The goal is a bulk modulus of 79.4 GPa, with a tolerance of 10.0 GPa, among 13 crystals of space group Pm that contain nitrogen. We work through them one by one with PET-OMat-S calculations in UPET 0.3.1. We can start from what earlier calculations tell us, namely the formation energy of each candidate:

| candidate | formation energy (eV/atom) |
|---|---|
| GaIn3As2N2 | 0.011 |
| GaIn3SbN3 | 0.099 |
| YScGa2N4 | -0.998 |
| Si4GePbN8 | -0.506 |
| Hf3Nb2Mo3N8 | -0.934 |
| TaNbN2 | -1.119 |
| Ga4SbAs2N | -0.125 |
| Ta4W2CN5 | -0.801 |
| ZrSi2GeSn2N8 | -0.438 |
| AlInB2N4 | -0.614 |
| AlGa5N6 | -0.669 |
| Al2Ga2PN3 | -0.637 |
| Ta3CrCN3 | -0.849 |

Among crystals of space group Pm that contain nitrogen, a higher formation energy has mostly gone with a lower bulk modulus in earlier results, so we can use the formation energy as a guide.

1. So we try Ta4W2CN5 first, and the bulk modulus is 319.9 GPa.
2. We're over the target, so the next candidate should have a higher formation energy. GaIn3SbN3 has 0.099 eV/atom, and it comes out at 72.8 GPa.

This is close enough to the target of 79.4 GPa, so the search can stop with this crystal.